### Finding the biaxial strain in the (001) plane at which AgHgAsS3 (Cc) reaches a set band gap

The task is to find the biaxial strain in the (001) plane at which AgHgAsS3 (Cc) has a band gap of 1.25 eV, within 0.01 eV. The runs use LDA in CP2K. The crystal structures were relaxed beforehand with another method, r2SCAN. Only the following settings are available: -4.5, -3, -1.5 and 0 %.

The first run, at -3 %, gives 1.21 eV. Since the value is too low and a single run gives no direction, a second run follows at -1.5 %, with 1.16 eV. Drawing a straight line through the last two results puts the target at about -4.2 %, so -4.5 % is run next and gives 1.25 eV. That result is close enough to the target of 1.25 eV, and the search stops after three runs.